At which biaxial strain in the (001) plane does the band gap of SiGeSn2O8 (Pmmm) reach 3.083 eV, within 0.020 eV? We answered this with calculations using HSE06@PBE in GPAW. The geometries used here come from earlier relaxations with PBEsol. Calculations are available only at -1, -0.5, 0, +0.5 and +1 %, so the answer is limited to these settings.

The first run, at 0 %, gives 2.902 eV. That falls short of the target. To learn which way to move, we ran a second calculation at -0.5 %, with a result of 2.990 eV. A linear estimate from the last two runs points to about -1.03 %. We used -1 %, as near to this as possible, and found 3.080 eV. That is close enough to the target, 3.083 eV, and the search stops here after three runs.